The task is to determine at which biaxial strain in the (001) plane the volume per atom of Sr2TiRuO6 (I4/m) comes to 11.564 Å³ within 0.030 Å³. Each run is a PBEsol calculation in Quantum ESPRESSO. The setting cannot be varied freely here, because results can be obtained at -1.6, -0.8, 0, +0.8 and +1.6 % and at no other values.

We begin at +0.8 % and obtain 11.918 Å³.

At this stage the value is too high. It is known that stretching a crystal usually gives it more volume, and so the setting 0 % should bring the value closer to the target. The run gives 11.788 Å³.

If the last two results are joined by a straight line, the target falls at about −1.38 %. We calculate at −1.6 %, the available setting nearest to it, and get 11.553 Å³.

Since this is close enough to the target of 11.564 Å³, no further runs are needed.